This search looks for the biaxial strain in the (100) plane at which the maximum atomic spin moment of Fe4Ni2PdPt (Pmm2) comes to 2.815 μB, within 0.002 μB. Each run uses PBEsol in VASP. Only the values -4.5, -3, -1.5 and 0 % can be sampled in the calculations.

We start at 0 %. The result is 2.819 μB. Run one used the outermost setting, and the value came out too high. The remaining settings are all on one side. The search moved to -3 %. This run gave 2.784 μB. Since the target falls between the values at -3 % and 0 %, the next run is at -1.5 %. It gives 2.809 μB. No setting meets the target. The settings -1.5 % and 0 % are neighbours, and the target of 2.815 μB lies between their results. Neither result is within the tolerance. The closest is 0 %, with 2.819 μB. A straight line between the two results reaches the target at about -0.6 %.